### Dependence of the volume per atom of Mn2AlGaGe2 (P4mm) on biaxial strain in the (110) plane

Target: a volume per atom of 14.216 Å³ ± 0.020 Å³ for Mn2AlGaGe2 (P4mm). Parameter varied: biaxial strain in the (110) plane. Method: PBEsol, GPAW. No setting other than -2.4, -1.6, -0.8 and 0 % can be used in the runs.

The first run is made at 0 % and gives 14.511 Å³. At this stage the result is too high, and stretching a crystal usually gives it more volume. Setting −1.6 % is therefore run next. It gives 14.221 Å³. With 14.221 Å³, the run at −1.6 % satisfies the target, so the search stops here after two runs.